# Choosing the biaxial strain in the (0001) plane that gives Si4GeSn2C5 (P3m1) its target density

The density of Si4GeSn2C5 (P3m1) is to be brought to 4.62 g/cm³, within 0.01 g/cm³, by choosing the biaxial strain in the (0001) plane. Each run is a rev-vdW-DF2 calculation in VASP. The runs are restricted to -1, 0, +1 and +2 %, and no other settings are available.

At 0 % the result is 4.79 g/cm³.

The value so far is too high. Since stretching a crystal usually lowers its density, the next setting to try is +1 %, which gives 4.70 g/cm³.

A straight line through the last two runs reaches the target at about +1.9 %. The nearest available setting is +2 %, which gives 4.62 g/cm³.

The result agrees with the target of 4.62 g/cm³ within the tolerance, so no further runs are needed.